This search targets a mean nearest-neighbour distance of 2.1905 Å (within 0.0007 Å) for K2HfF6 (C2/c) by varying the biaxial strain in the (001) plane. All runs use PBEsol in Quantum ESPRESSO. I could only run calculations at -1, 0, +1 and +2 %, so the answer is restricted to these settings.

My first run, at 0 %, gives 2.1982 Å.

At this point my result was too high. It is known that stretching a crystal usually moves its atoms apart, so the next setting I chose was −1 %, and it yielded 2.1902 Å.

This matches the target of 2.1905 Å within the tolerance, so I stopped the search after two runs.

An interpolation between the runs places exactly 2.1905 Å near −0.96 %.